The question was at which thickness of a film with (110) faces the density of states near the Fermi level of AlCu (P4/mmm) reaches 0.305 states/eV per atom, to within 0.004 states/eV per atom. I've tried to answer it with PBEsol calculations in Quantum ESPRESSO. Bear in mind that the only settings available for runs are 3.9, 7.9, 11.8 and 15.8 Å.

The first run, at 7.9 Å, gave 0.351 states/eV per atom. Since the result is above the target and one run says nothing about the direction, I ran a second calculation at 11.8 Å, which came to 0.345 states/eV per atom.

Still short of the target, though heading the right way, so I pushed on to 15.8 Å and got 0.303 states/eV per atom. That falls within the tolerance, so no further runs were needed.